Goal: find the strain along [0001] under uniaxial stress at which the electron mean free path at 300 K of ReB2 (P6_3/mmc) reaches 17.2 nm, within 0.1 nm. We run r2SCAN calculations in the unnamed plane-wave code. We can run the calculations only at -1, -0.5, 0, +0.5 and +1 %.

First run at 0 %: 17.7 nm. Above target, direction unknown. Second run at +0.5 %: 17.2 nm. The value is close enough to 17.2 nm, so the search closes after two runs.